## The density of crystals that contain silver: locating a crystal with a wanted value

Among 12 crystals that contain silver, the one with a density of 3.05 g/cm³ is to be found, to within 0.20 g/cm³. The candidates are calculated one at a time in VASP with r2SCAN. Each candidate has a known mean atomic mass, and these values are listed in the following table.

```
candidate            mean atomic mass (u)
Cs2InAgF6 (Fm-3m)                    60.2
Ag2HgSiTe3O (Cm)                    105.4
Al3Ag (P-6m2)                        47.2
Mg2AgGe (F-43m)                      57.3
La2Al4Cu3Ag3 (Amm2)                  75.0
Zr2AgC (P6_3/mmc)                    75.6
Ag5Pb2O6 (P-31m)                     80.7
Rb2AgBiF6 (Fm-3m)                    60.2
NaAgH2S2 (Pm)                        32.8
ScTi2AgO6 (I-42m)                    34.5
Ag3AsSe4 (I-42m)                     89.3
InCu3Ag2Sn2 (Pm)                     94.8
```

Earlier results for crystals that contain silver show that those with a higher mean atomic mass mostly have a higher density. This is used to guide the choice of the next candidate.

First, Mg2AgGe is calculated, and a value of 5.02 g/cm³ is found. The value is too high. The next candidate is therefore NaAgH2S2, whose mean atomic mass of 32.8 u is lower, and 3.07 g/cm³ is found for it. The target, 3.05 g/cm³, is met within the tolerance, so the search ends with this crystal after two runs.